Search among crystals of four elements for a target minimum direct gap

Target: a minimum direct gap of 0.72 eV, within 0.04 eV. Candidates: 10 crystals of four elements. Each is calculated in turn with PBEsol in FLEUR MaX-R8.1. Structures were not relaxed in this step. They had been relaxed beforehand with rev-vdW-DF2.

For each candidate, the mean atomic mass is already known. It is given below.

| candidate | structure | mean atomic mass (u) |
|---|---|---|
| Sc2GeSb2S7 | P-3m1 | 53 |
| MgGe2SnO4 | I4mm | 44 |
| Ge2BiSbSe5 | P3m1 | 97 |
| Ge8Te2Se3S3 | Pm | 73 |
| ScGe2SbTe5 | P3m1 | 106 |
| WMoTeSe3 | P3m1 | 107 |
| GeBi2Te3Se | R3m | 136 |
| ZnGe2SnO4 | I4mm | 49 |
| WMo3Te7Se | P3m1 | 120 |
| GeSb2Te2S2 | R3m | 91 |

For crystals of four elements, earlier results link the mean atomic mass to the minimum direct gap. A higher mean atomic mass mostly means a smaller minimum direct gap. Candidates are chosen accordingly.

The first candidate is ZnGe2SnO4. Its minimum direct gap comes out as 1.39 eV. The last result is too high. A crystal with a higher mean atomic mass is next. This is Ge2BiSbSe5, with a mean atomic mass of 97 u. It gives 0.15 eV. A straight line through the last two results puts the target at a mean atomic mass of about 75 u. Among those left, Ge8Te2Se3S3 comes nearest, at 73 u. It gives 0.34 eV. Since the value is too low, Sc2GeSb2S7 follows. Its mean atomic mass of 53 u is lower. The calculation gives 0.69 eV. The condition is fulfilled by this crystal. No further candidates are examined.